## A crystal with the wanted substitution energy among silver-doped crystals

Using PET-OMat-S in UPET, we calculate the substitution energy of 12 silver-doped crystals one by one until one reaches 1.767 eV within 0.200 eV.

The table lists the distance to the site's neighbours of each candidate as obtained in earlier calculations.

```
candidate   crystal structure                                                               defect  mean distance to neighbours (Å)
SnO2                     Pbcn                                           Ag-doped, cell of 24 atoms                           2.1280
TiZnO3                    R-3                                           Ag-doped, cell of 40 atoms                           2.3213
Al2CdSO3                 R-3m                                           Ag-doped, cell of 28 atoms                           2.2588
PtRu                     R-3m   Ag-doped, +1% biaxial strain in the (0001) plane, cell of 32 atoms                           2.8050
MgF2                 P4_2/mnm  Ag-doped, −2.4% biaxial strain in the (001) plane, cell of 24 atoms                           2.2024
SnPb5Se6                 P2/m                                           Ag-doped, cell of 24 atoms                           2.9733
LiRh2As               Heusler                                           Ag-doped, cell of 32 atoms                           2.6334
InN                  wurtzite                                           Ag-doped, cell of 36 atoms                           2.2646
ThPd                     Pnma                                           Ag-doped, cell of 32 atoms                           3.1066
LuInAu2               Heusler                                           Ag-doped, cell of 32 atoms                           3.0228
MgCu2GeTe4              I-42m                                           Ag-doped, cell of 40 atoms                           2.7706
Cu3AsS4                 P-43m                                           Ag-doped, cell of 32 atoms                           2.4910
```

Among silver-doped crystals, a larger distance to the site's neighbours has mostly gone with a lower substitution energy in earlier results, and the choice follows this.

1. The first candidate is Ag-doped LuInAu2, with a substitution energy of 0.638 eV.
2. This is too low, so next is a crystal with a smaller distance to the site's neighbours: Ag-doped PtRu, with 2.8050 Å. It gives 0.607 eV.
3. With Ag-doped PtRu, the value moved away from the target despite the guide, so distance to the site's neighbours does not account for everything. Further candidates follow. Since the value is too low, we pick Ag-doped LiRh2As, whose distance to the site's neighbours is smaller at 2.6334 Å. The result is 1.771 eV.

This crystal is therefore the one looked for. Search complete after three runs.